Which biaxial strain in the (11-20) plane brings Cd2TeSe (P3m1) to the wanted mean nearest-neighbour distance

The question was at which biaxial strain in the (11-20) plane the mean nearest-neighbour distance of Cd2TeSe (P3m1) reaches 2.663 Å, within 0.002 Å. I answered it with Stillinger-Weber calculations in LAMMPS 22 Jul 2025. For the setting itself, the options are limited to -1.5, -1, -0.5 and 0 %.

At -1.5 %, the first result was 2.644 Å.

With the current value too low, and given that stretching a crystal usually moves its atoms apart, the sensible next step was -1 %. It produced 2.652 Å.

Drawing a straight line through the last two results puts the target near -0.31 %, so I went to the closest setting, -0.5 %, and got 2.660 Å.

Still short of the target after a step the right way, I tried 0 %, which gave 2.668 Å.

Neither of the adjacent settings -0.5 % and 0 % gets within the tolerance, although 2.663 Å lies between what they give. The best of them is -0.5 %, with 2.660 Å. By linear interpolation the target would be reached at about -0.31 %, which is not one of the available settings.